Strain along [001] under uniaxial stress and the band gap of Rb2Mg2BiSb (P4mm)

PBE calculations in VASP 6.6.1 locate the strain along [001] under uniaxial stress that gives Rb2Mg2BiSb (P4mm) a band gap of 0.62 eV, within 0.01 eV. The available runs cover -2, -1, 0, +1 and +2 % and no settings in between.

The search begins at 0 %, which gives 0.66 eV. Too high. Since one point does not fix the direction, a second run at +2 % follows and yields 0.59 eV. The linear estimate from the last two runs puts the target near +1.1 %. We run the closest setting, +1 %, and get 0.62 eV. The result lies within the tolerance, which ends the search after three runs.